Matching a desired band gap across crystals of three elements

To find which of 12 crystals of three elements reaches a band gap of 2.84 eV within 0.10 eV, the candidates are calculated one after another with SIESTA 5.4.2 at the vdW-DF2 level. All crystals were first relaxed at the PBEsol level, and these structures were then used throughout.

The table below gives the mean atomic mass of each candidate, which is known beforehand.

| candidate | structure | mean atomic mass (u) |
|---|---|---|
| LiBeN | P2_1/c | 10.0 |
| TiTa2Si6 | C222 | 64.3 |
| TaTeS | I-4m2 | 113.5 |
| Al2Pd9Ge | P-3m1 | 90.4 |
| WMoO5 | Amm2 | 51.4 |
| CsNiCl3 | P6_3/mmc | 59.6 |
| LiTaO3 | R3c | 47.2 |
| Si2SnO6 | C222 | 30.1 |
| BeCuN | P2_1/c | 28.9 |
| Si2GeO6 | C2 | 25.0 |
| ZnSnO3 | Pca2_1 | 46.4 |
| ZrTiN2 | P4/mmm | 41.8 |

The choice of candidates was guided by earlier results for crystals of three elements, in which a higher mean atomic mass is mostly accompanied by a smaller band gap.

1. The first calculation, for ZnSnO3, returns 0.81 eV.
2. Since the target is undershot, the next candidate is LiBeN, whose mean atomic mass is lower at 10.0 u, and it returns 2.90 eV.

As this result meets the target within the tolerance, this crystal is the one being looked for, and the search was complete after two runs.